## Biaxial strain in the (001) plane as a control on the volume per atom of Nd2Ir2O7 (Fd-3m)

This section traces a search for the biaxial strain in the (001) plane at which the volume per atom of Nd2Ir2O7 (Fd-3m) equals 13.20 Å³, within 0.03 Å³, based on PBE calculations performed in VASP. It should be kept in mind that the calculations were restricted to 0, +1.5, +3 and +4.5 %.

At 0 %, the initial run returns 12.83 Å³.

The current value is too low, and the physics offers a clear guide here: stretching a crystal usually gives it more volume. Following this, the search turns to +3 %, where the value is 13.20 Å³.

The value falls within the tolerance, and the search stops here, having used two runs.